Which biaxial strain in the (0001) plane brings the minimum direct gap of PbS (P6_3mc) to a set value

We look for the biaxial strain in the (0001) plane that brings the minimum direct gap of PbS (P6_3mc) to 0.784 eV, allowing a deviation of 0.020 eV. The runs are r2SCAN-L calculations carried out in VASP. All structures had been relaxed with r2SCAN+rVV10 before the properties were calculated with a different method. Here the available settings are -2, -1, 0, +1 and +2 %, and results exist for no others.

The first run, at 0 %, gives 0.595 eV. Since the result is too low and a single point gives no direction, a second run at −2 % is needed. It yields 0.795 eV. With this result inside the tolerance, the search is finished. An interpolation between the runs puts exactly 0.784 eV at roughly −1.89 %.